A chosen elastic constant C33 sought among crystals of space group I4/mmm

Which of 10 crystals of space group I4/mmm has an elastic constant C33 of 86.7 GPa within 10.0 GPa? Elastic constant C33 is calculated one candidate at a time with MACE-MPA-0 in MACE. Each candidate's volume per atom is already known from earlier calculations:

| candidate | volume per atom (Å³) |
|---|---|
| TaNb2W2 | 17.3 |
| Sc2Ga2As3N | 18.1 |
| La2P | 26.8 |
| FeCo2Pd2 | 13.2 |
| Bi2TeO2 | 20.6 |
| Sn3Te2S | 30.2 |
| SrGa2Pd2 | 20.9 |
| Ca4ZnO5 | 13.4 |
| Ti4TaC5 | 10.4 |
| TiNb2CN2 | 10.7 |

Earlier results for crystals of space group I4/mmm show that a larger volume per atom mostly goes with a lower elastic constant C33. This guides the choice of candidates.

Candidate 1 is Ti4TaC5, with an elastic constant C33 of 634.7 GPa. Above the target, so a larger volume per atom is tried next. La2P, at 26.8 Å³, gives 119.3 GPa. The result is too high, which points to a larger volume per atom. The next candidate is therefore Sn3Te2S, with a volume per atom of 30.2 Å³, and it gives 93.5 GPa. Match found after three runs: this crystal meets 86.7 GPa within tolerance.